Goal: find the pressure at which the density of CoSi (P2_13) reaches 6.61 g/cm³, within 0.02 g/cm³. Calculations with RPBE in GPAW. Runs are possible only at 0, 4, 8 and 12 GPa.

The starting run, at 0 GPa, yields 6.48 g/cm³. As pressure raises the density, a value that is too low calls for a step toward 4 GPa. That run gives 6.60 g/cm³. This is within tolerance of the target, so the search ends.